Here we search for one setting. What pressure brings the c-axis lattice thermal conductivity at 300 K of WS2 (P6_3/mmc) to 9.1 W/(m K)? We accept any result within 0.5 W/(m K). The runs use UPET 0.3.1 with PET-OMat-S+D3(BJ). Our choice is limited to 0, 2, 4 and 6 GPa. Any other setting is outside what we can compute.

Run one, at 0 GPa, gives 3.1 W/(m K). We started at the extreme setting. The value was too low. So we can only move in one direction, and 4 GPa comes next. It gives 9.4 W/(m K). The result lies within the tolerance. The search is over after two runs.